**Mean nearest-neighbour distance of Al4CoNi3 (P4/mmm) as a function of biaxial strain in the (001) plane, and where it meets the target**

At what biaxial strain in the (001) plane does the mean nearest-neighbour distance of Al4CoNi3 (P4/mmm) come to 2.4960 Å, within 0.0007 Å? The runs below, done with PET-OMat-S in UPET, answer this. I should say that runs are possible at -1.5, -0.75, 0, +0.75 and +1.5 % and at nothing in between.

Starting at 0 %, the result was 2.4915 Å. The value so far is too low. Since stretching a crystal usually moves its atoms apart, the next setting belongs on the side that corrects this, so I tried +1.5 %, which gives 2.5004 Å. The linear estimate from the two latest runs is about +0.76 %. At +0.75 %, the nearest setting available, the result was 2.4956 Å. This result is close enough to 2.4960 Å, so no further runs are needed. The search took three runs in total.